The question addressed here was at which strain along [11-20] under uniaxial stress the transverse strain of ZrN (NiAs type) would equal 0.34 % to within 0.06 %. It was answered with CHGNet 0.3.0 calculations in the chgnet package. The grid of settings comprised -1.5, -0.75, +0.75 and +1.5 % only.

The initial setting was +0.75 %, giving -0.31 %. Because a crystal that is stretched in one direction usually shrinks across it, and the result up to that point was too low, -1.5 % was chosen next. It gave 0.61 %.

A straight line through the last two runs reached the target at about -0.84 %. The nearest available setting was -0.75 %, which gave 0.32 %. The value was within the tolerance, and the search was complete after three runs.